Among 10 crystals that contain sodium, one with a Young's modulus of 60 GPa within 2 GPa is sought. Each candidate is calculated separately using r2SCAN+D3(BJ) in GPAW 26.7.0.

For each candidate, the mean nearest-neighbour distance is already known from earlier calculations and is shown in the table.

| candidate | structure | mean nearest-neighbour distance (Å) |
|---|---|---|
| KNaTe | P4/nmm | 3.23 |
| Na2Ag2TeSe | P4mm | 2.89 |
| KNaH2 | P4/mmm | 2.62 |
| Na2HF | P4/mmm | 2.32 |
| NaH | rock salt | 2.37 |
| NaHgP | P6_3mc | 2.63 |
| NaF | rock salt | 2.29 |
| Na4HF3 | Pm-3m | 2.31 |
| KNa3H4 | Pm-3m | 2.51 |
| K3NaH4 | Pm-3m | 2.71 |

Earlier results for crystals that contain sodium show that those with a larger mean nearest-neighbour distance mostly have a lower Young's modulus. This was used to guide the choice.

For the first candidate, KNaH2, the result is 36 GPa. Too low a value calls for a smaller mean nearest-neighbour distance. The next candidate, Na4HF3 with 2.31 Å, gives 80 GPa. A straight line through the last two results puts the target at a mean nearest-neighbour distance of about 2.45 Å. Of the crystals left, KNa3H4 comes nearest, at 2.51 Å, and gives 43 GPa. A straight line through the last two results puts the target at a mean nearest-neighbour distance of about 2.42 Å. Of the candidates left, NaH comes nearest, with 2.37 Å, and it gives 54 GPa. The value is below the target, and Na2HF, with a smaller mean nearest-neighbour distance of 2.32 Å, is tried next. It gives 71 GPa. Based on the results and the rule used to guide the search, the crystal sought should have a mean nearest-neighbour distance between 2.32 Å and 2.37 Å. None of the remaining candidates falls within these limits, so the search was stopped. The nearest value came from NaH (54 GPa).